Search for a target surface energy among films with (111) faces

Which of 14 films with (111) faces has a surface energy of 1.380 J/m², within 0.100 J/m²? Candidates are calculated one at a time with PBEsol in the unnamed code.

From earlier calculations, the mean nearest-neighbour distance of each candidate is known. The values are given in the following table.

| candidate | crystal structure | film | mean nearest-neighbour distance (Å) |
|---|---|---|---|
| V(111) | bcc | 3.4 Å | 2.2482 |
| FeNi3(111) | Cu3Au type | 8.1 Å | 2.4140 |
| Rb2OsBr6(111) | Fm-3m | 6.0 Å | 2.7018 |
| CeAl3(111) | Cu3Au type | 5.0 Å | 2.8500 |
| NbCd3(111) | Cu3Au type | 4.9 Å | 2.8013 |
| Ga2Au(111) | antifluorite | 7.0 Å | 2.6076 |
| Al2Au(111) | antifluorite | 13.9 Å | 2.5758 |
| TiPt3(111) | Cu3Au type | 11.3 Å | 2.6631 |
| Cs2SnI6(111) | Fm-3m | 20.0 Å | 3.1190 |
| Mg2Sc6O(111) | Fm-3m | 5.2 Å | 2.3876 |
| Co(111) | Fd-3m | 5.6 Å | 2.3195 |
| TaCo3(111) | Cu3Au type | 4.1 Å | 2.4191 |
| VIr3(111) | Cu3Au type | 6.6 Å | 2.6069 |
| GaFe3(111) | Cu3Au type | 4.2 Å | 2.4144 |

For films with (111) faces, earlier results indicate that the surface energy is mostly lower when the mean nearest-neighbour distance is larger. This rule guided the next choice.

Starting with Co(111), the calculated surface energy is 2.821 J/m². Since the value is too high, the next candidate should have a larger mean nearest-neighbour distance. TiPt3(111) (2.6631 Å) is chosen and gives 2.024 J/m². A straight line through the last two results puts the target at a mean nearest-neighbour distance of about 2.9407 Å. Of the crystals left, CeAl3(111) comes nearest, at 2.8500 Å, and gives 1.341 J/m². With this result the search is complete: this crystal is the one required.